We look for the biaxial strain in the (100) plane that brings the density of CrInO3 (Pna2_1) to 6.483 g/cm³, allowing a deviation of 0.009 g/cm³. Each run uses PBE in VASP. Runs are possible at 0, +0.8, +1.6 and +2.4 % and at no other setting.

At 0 %, the first calculation gives 6.541 g/cm³.

The value so far is too high. Since stretching a crystal usually lowers its density, the next setting to try is +0.8 %, which gives 6.477 g/cm³. That result is close enough to 6.483 g/cm³, and the search stops after two runs.